To find the pressure that brings the density of Na2Cd3Te4 (P-43m) to 4.687 g/cm³ (within 0.020 g/cm³), a series of PET-OMat-S calculations was run in UPET 0.3.1. Runs are available only at 0, 0.5, 1 and 1.5 GPa.

At 0.5 GPa, the starting point, the result is 4.719 g/cm³. Current result: too high. It is known that pressure raises the density. That points to 0 GPa, which gives 4.630 g/cm³. For the neighbouring settings 0 GPa and 0.5 GPa, the results sit on either side of 4.687 g/cm³, but neither lies within tolerance. The search closes here without a match. Nearest is 0.5 GPa at 4.719 g/cm³, and linear interpolation suggests about 0.32 GPa.